Picking out a crystal with the right electronic permittivity from crystals of three elements

Which of these 11 crystals of three elements has an electronic permittivity of 5.59, to within 0.10? To find out, we calculate the electronic permittivity for one candidate at a time, using LDA in the unnamed plane-wave code. The following table gives one value per candidate: its minimum direct gap, as found in earlier calculations.

\begin{tabular}{lr}
\hline
candidate & minimum direct gap (eV) \\
\hline
Al3BN4 (P-43m) & 3.301 \\
Sr4ICl7 (Pm) & 4.040 \\
Cs2PdC2 (P-3m1) & 1.701 \\
SnSiO4 (Cmmm) & 2.414 \\
Si5GeN8 (I-4) & 3.883 \\
CaZnO2 (P3m1) & 1.708 \\
BaTiO3 (P4mm) & 2.096 \\
H4NF (P6\_3mc) & 6.375 \\
CsCaH3 (cubic perovskite) & 2.668 \\
MgBe2As2 (P-3m1) & 2.490 \\
ZrTiO4 (I-4m2) & 2.554 \\
\hline
\end{tabular}

Earlier results for crystals of three elements show that those with a larger minimum direct gap mostly have a lower electronic permittivity. We can use this to guide our choice among the candidates.

We start with H4NF, whose electronic permittivity comes out as 1.84. Too low, so next comes Sr4ICl7 with a smaller minimum direct gap of 4.040 eV, giving 3.70. Since the value is too low, a crystal with a smaller minimum direct gap is chosen next. This is CsCaH3, with 2.668 eV, and it gives 3.84. Too low. So the next pick has a smaller minimum direct gap. Cs2PdC2, with 1.701 eV, gives 5.55. Because this result is within the tolerance, this crystal is the one we were looking for.